I have 13 films with (11-20) faces that contain aluminium to choose from and want one with a work function of 4.077 eV, within 0.080 eV. The work function is calculated with PBE in GPAW 26.7.0, candidate by candidate.

From earlier calculations I already know the mean nearest-neighbour distance of each candidate:

```
candidate,crystal structure,film,mean nearest-neighbour distance (Å)
ZrAl(11-20),WC type,6.1 Å,2.84
SrAl2Si2(11-20),P-3m1,6.3 Å,2.62
Al4P2S3(11-20),P-6m2,7.5 Å,2.29
SrAlGe(11-20),P-6m2,4.3 Å,2.75
Ba2Ca3Al5Si5(11-20),–,"10 Å, Ba at the surface",2.69
Al4CoRu(11-20),R-3m,6.1 Å,2.44
Ti2AlCu3(11-20),–,"8 Å, Al at the surface",2.50
Al(11-20),hcp,15.8 Å,2.80
TaAl(11-20),WC type,4.4 Å,2.73
Al3NiPt(11-20),P3m1,8.3 Å,2.47
TiAlCu(11-20),P3m1,4.2 Å,2.56
AlBAs2(11-20),R3m,5.6 Å,2.16
Sc2Al(11-20),P6_3/mmc,4.9 Å,2.92
```

Earlier results on films with (11-20) faces that contain aluminium link a larger mean nearest-neighbour distance to a smaller work function in most cases, and I rely on that when picking candidates.

My first calculation is for Ba2Ca3Al5Si5(11-20), and it gives 3.071 eV.

Too low, so the next candidate should have a smaller mean nearest-neighbour distance. I pick Al4CoRu(11-20), with 2.44 Å, which gives 4.396 eV.

A straight line through the last two results puts the target at a mean nearest-neighbour distance of about 2.50 Å. Of the crystals left, Ti2AlCu3(11-20) comes nearest, with 2.50 Å, and it gives 4.345 eV.

To bring the value down, I go to a crystal with a larger mean nearest-neighbour distance: TiAlCu(11-20) (2.56 Å). It gives 4.046 eV.

With this crystal I have found the one with 4.077 eV, after four runs in all.